Searching crystals that contain gold for a given elastic constant C12

Problem: find a crystal among 10 crystals that contain gold with an elastic constant C12 of 90.93 GPa, within 2.00 GPa. Method: calculate the elastic constant C12 with PBEsol in the unnamed plane-wave code, candidate by candidate.

We begin from earlier calculations, which give the following formation energy for the candidates.

\begin{tabular}{lrr}
\hline
candidate & structure & formation energy (eV/atom) \\
\hline
LiInAuSn & F-43m & -0.24 \\
Zr4AgAu & P4/mmm & -0.28 \\
AuSi & NiAs type & 0.08 \\
Y3Zn2Au & P4/mmm & -0.54 \\
InAu2PdSb & P3m1 & -0.10 \\
Au2PdPt & P-6m2 & 0.01 \\
ScAuO2 & R-3m & -2.26 \\
Ag3Au & Cu3Au type & -0.05 \\
La2CuAu & P4/mmm & -0.40 \\
InAuPdSb & P3m1 & -0.33 \\
\hline
\end{tabular}

In crystals that contain gold, as earlier results show, the elastic constant C12 is mostly higher where the formation energy is higher. This points to which candidate to take.

The first candidate is ScAuO2, with an elastic constant C12 of 76.60 GPa. Too low. A higher formation energy should help, so the next candidate is Y3Zn2Au, with a formation energy of −0.54 eV/atom. It gives 59.03 GPa. Contrary to expectation, the result for Y3Zn2Au lies further from the target. The formation energy is only a rough guide, and we continue. Since the value is too low, we choose AuSi, whose formation energy is higher, at 0.08 eV/atom. Its result is 116.40 GPa. A straight line through the last two results puts the target at a formation energy of about −0.20 eV/atom. Among the remaining candidates, LiInAuSn comes nearest, with −0.24 eV/atom, and gives 67.03 GPa. From a straight line through the two latest results, we expect the target near a formation energy of −0.09 eV/atom. The nearest remaining candidate is InAu2PdSb, with −0.10 eV/atom, which gives 91.64 GPa. No further crystals need to be checked, since this one is within the tolerance of the target.